**Screening of crystals of 5 elements by estimated Vickers hardness**

This section looks for an estimated Vickers hardness of 5.1 GPa, to within 0.1 GPa, among 10 crystals of 5 elements. The estimated Vickers hardness of each candidate is computed separately with PET-OMAD-S in UPET 0.3.1. For each candidate, the bulk modulus from earlier calculations is given in the table.

```
candidate	structure	bulk modulus (GPa)
AlGaIn2Sb2As2	Cm	51
AlGaIn2AsP3	Cm	69
Al7InSb3As2P3	Pm	62
Al2In4Sb2AsP3	Cm	58
Al2GaInSb3As	Pm	50
Al2InBSb2As2	Amm2	59
AlGa2InAs2N2	Cm	97
Al6Ga4In2As3P9	P1	74
Al4GaInAs2P4	C2	74
Al2Ga2InSb4As	C2	50
```

For crystals of 5 elements, earlier results indicate that the estimated Vickers hardness is mostly higher where the bulk modulus is higher. The choice of candidates follows this.

Starting with Al2InBSb2As2, the result is 4.6 GPa. The value is too low, so we turn to AlGaIn2AsP3, whose bulk modulus is higher at 69 GPa. Its result is 5.0 GPa. This result lies within the tolerance, so this crystal is the one looked for.